Finding a crystal with a chosen entropy at 298 K among crystals of four elements

I want to find, among 13 crystals of four elements, one with an entropy at 298 K of 27.4 J/(K·mol of atoms), within 0.7 J/(K·mol of atoms). I compute the candidates one after another with PBEsol in VASP 6.6.1.

Earlier calculations give the following mean nearest-neighbour distance for the candidates.

| candidate | structure | mean nearest-neighbour distance (Å) |
|---|---|---|
| K3NaMg4Sb4 | I4mm | 3.11 |
| Zn2CdSe2S | I-4m2 | 2.43 |
| Sr2CaBiN | P4/mmm | 2.72 |
| LiMgCdPd | F-43m | 2.78 |
| SrGaGeH | P3m1 | 2.11 |
| Li2Al2SiGe | P-4m2 | 2.56 |
| Li2MgZnAs2 | P-4m2 | 2.60 |
| Li4ZnCd3As4 | P-43m | 2.63 |
| ZrHf2C2N | I4mm | 2.27 |
| NaTl2RhF6 | Fm-3m | 2.21 |
| ZrTi3Ni4Sn4 | P-43m | 2.55 |
| AlB2AsP2 | I-4m2 | 2.08 |
| SrGaSiH | P3m1 | 2.10 |

Guide for the search: among crystals of four elements, earlier results show that a larger mean nearest-neighbour distance mostly comes with a higher entropy at 298 K.

The first candidate is NaTl2RhF6, which gives 35.4 J/(K·mol of atoms). Since the result exceeds the target, I choose AlB2AsP2, with a smaller mean nearest-neighbour distance of 2.08 Å. It yields 16.1 J/(K·mol of atoms). A straight line through the last two results puts the target at a mean nearest-neighbour distance of about 2.16 Å. Among the remaining candidates, SrGaGeH comes nearest (2.11 Å). It gives 28.6 J/(K·mol of atoms). With the result above the target, I go to a smaller mean nearest-neighbour distance and calculate SrGaSiH (2.10 Å). It gives 25.3 J/(K·mol of atoms). Outcome: no crystal found. The window for the mean nearest-neighbour distance set by the results and the search rule runs from 2.10 Å to 2.11 Å, and I have no untried candidate inside it. Closest result: SrGaGeH, 28.6 J/(K·mol of atoms).